For HfSn2S6 (C2/m) we seek the pressure that brings its density to 5.55 g/cm³, allowing a tolerance of 0.03 g/cm³. The calculations are run with PBE+D3(BJ) in VASP 6.6.1. Only the settings 0, 1.5, 3, 4.5 and 6 GPa can be computed. Intermediate values are not available.

Starting at 1.5 GPa, the result is 5.23 g/cm³. Our value is too low at this stage. Since pressure raises the density, the next setting to try is 3 GPa, and it gives 5.39 g/cm³. The straight line through the last pair of points crosses the target at about 4.5 GPa, so the next run is at 4.5 GPa, the nearest setting. It yields 5.54 g/cm³. This lies within the tolerance, so we are finished after three runs.